**Determination of the biaxial strain in the (110) plane that gives NbW (I4_1/amd) a specified volume per atom**

For NbW (I4_1/amd), the biaxial strain in the (110) plane is varied until the calculated volume per atom equals 16.77 Å³ within 0.02 Å³. All runs use PBE in VASP 6.6.1. Calculations are available only at the following settings: -3, -2, -1 and 0 %.

An initial run is made at 0 % and gives 16.93 Å³.

The value so far is too high. Since stretching a crystal usually gives it more volume, the next run uses -1 %, which gives 16.78 Å³. This satisfies the tolerance, and the search is concluded.